Finding the share of Si replaced by Sn at which SiGe (zinc blende) attains a chosen lattice parameter a

At what share of Si replaced by Sn does SiGe (zinc blende) reach a lattice parameter a of 5.977 Å, within 0.010 Å? I addressed this with a series of GFN1-xTB calculations in tblite. Calculations can be carried out only at the following settings: 0, 25, 50 and 75 %.

I started the search at 50 %, which gave 5.867 Å.

With the result below the target and no direction yet known, I tried 25 % next, which gave 5.775 Å.

A straight line through the last two runs reaches the target at about 80 %. The nearest available setting is 75 %, which gave 5.975 Å.

The result agrees with the target within the tolerance, and the search was complete after three runs.